Among 10 crystals that contain lanthanum, one with a formation energy of -0.848 eV/atom, within 0.090 eV/atom, is sought. Candidates are calculated one at a time with PBEsol in VASP.

Earlier calculations supply the following values of mean nearest-neighbour distance:

```
candidate           mean nearest-neighbour distance (Å)
LaFe2BiO6 (R-3)                                  2.0090
RbLaV2O6 (Fm-3m)                                 2.0759
LaFeSi (P4/nmm)                                  2.5313
LaTaSiGeO8 (I-4m2)                               1.7917
La2ZnSnO6 (Fm-3m)                                2.1605
LaSc2SbO6 (R32)                                  2.1185
SrLaAgTeO6 (F-43m)                               2.1533
La2Al3In (Pmm2)                                  2.8790
La2Si2O7 (C2/m)                                  1.7763
KLaRu2O6 (Amm2)                                  2.0757
```

The choice is guided by earlier results for crystals that contain lanthanum: where the mean nearest-neighbour distance is larger, the formation energy is mostly higher as well.

First comes La2ZnSnO6, which gives -2.452 eV/atom. Too low. Moving to a larger mean nearest-neighbour distance, the next candidate is La2Al3In (2.8790 Å), which yields -0.476 eV/atom. This is above the target. A candidate with a smaller mean nearest-neighbour distance should help, and LaFeSi has one, at 2.5313 Å. Its result is -0.639 eV/atom. Of all three runs, the one closest to the goal was that of LaFeSi, at -0.639 eV/atom. By the results so far and the guiding rule, the crystal sought should have a mean nearest-neighbour distance between 2.1605 Å and 2.5313 Å, yet no candidate still untried lies there, and the search ends.